Using PBEsol in GPAW, we calculate the minimum direct gap of 16 crystals of four elements one by one until a value of 3.500 eV, within 0.100 eV, is found.

Each candidate's mean atomic mass is available beforehand and is shown below.

| candidate | mean atomic mass (u) |
|---|---|
| BaSrTiO4 (I4mm) | 48.12 |
| WPb2TeO8 (I-4) | 71.15 |
| Sr2ZrTiO6 (Fm-3m) | 41.03 |
| ScAl2BiO6 (P4/mmm) | 40.39 |
| HfGeSn2As4 (Cm) | 98.53 |
| Mg3Zn2HgO6 (Cm) | 41.69 |
| InCuPI (I2_12_12_1) | 84.06 |
| MgCd2HgSe4 (Cm) | 95.70 |
| KInP2S7 (C2) | 40.03 |
| Sr2ScNbO6 (I4/m) | 40.91 |
| Mg6WTeO12 (R-3) | 32.46 |
| Sc2SiSnO7 (Cm) | 31.70 |
| K2Be2BiAs (P-6m2) | 63.35 |
| MgGa2Se2S2 (C2) | 55.12 |
| PbSbAsO6 (P312) | 55.54 |
| In4TeSeS2 (Pm) | 91.25 |

In crystals of four elements, as earlier results show, those with a higher mean atomic mass mostly have a smaller minimum direct gap. The search is directed accordingly.

We start with Sr2ScNbO6, which gives 3.090 eV. Because this is too low, the search moves to Mg6WTeO12, a crystal with a lower mean atomic mass of 32.46 u. Its result is 3.462 eV. No further crystals need to be examined, since this one meets the target within the tolerance.